## On the pressure required for a given Fermi velocity in InAg2Au (Heusler)

Using FLEUR and PBEsol, a series of runs was performed on InAg2Au (Heusler) to locate the pressure at which its Fermi velocity equals 13.2 ×10⁵ m/s within 0.1 ×10⁵ m/s. Before these calculations, all structures were relaxed with PBE. Results can be obtained at 0, 3, 6 and 12 GPa, but not at intermediate or further settings.

The search begins at 0 GPa, where the result is 12.8 ×10⁵ m/s. With the first run at the outermost setting and its value too low, only settings on the opposite side are left to consider. The next run, at 3 GPa, gives 13.1 ×10⁵ m/s. This result is close enough to the target, within the stated tolerance, and the search ends at this point.